### Finding the biaxial strain in the (001) plane that gives BeO (P4_2/mnm) the wanted in-plane stress

Our goal here: an in-plane stress of 8.140 GPa for BeO (P4_2/mnm), within 0.800 GPa, by choosing the right biaxial strain in the (001) plane. All runs are done with PBE in the unnamed code. Runs can only be done at the following settings: -2, -1, +1 and +2 %.

At -2 %, our first calculation gives -8.323 GPa. A value that is too low has to be corrected, and because more stretching needs more tensile stress, the correction means going to -1 %. That run gives -4.138 GPa. Drawing a straight line through the last two results, the target lies near +1.9 %. The nearest available setting, +2 %, gives 7.776 GPa. This is within the tolerance of the target, so the search stops here.